Using PBE in the unnamed plane-wave code, I looked for the biaxial strain in the (10-10) plane that brings the in-plane stress of Tl3AsSe3 (R3m) to 0.121 GPa, to within 0.030 GPa. I should say that runs are possible at -2, -1, +1 and +2 % and at nothing in between.

The first run, at −1 %, gave −0.165 GPa.

The value so far is too low. Since more stretching needs more tensile stress, the next setting belongs on the side that corrects this, so I tried +2 %, which gives 0.219 GPa.

Going by a straight line through the last two points, the target should be reached near +1.2 %. The nearest available setting, +1 %, gave 0.115 GPa.

This result is close enough to 0.121 GPa, so no further runs are needed. The search took three runs in total.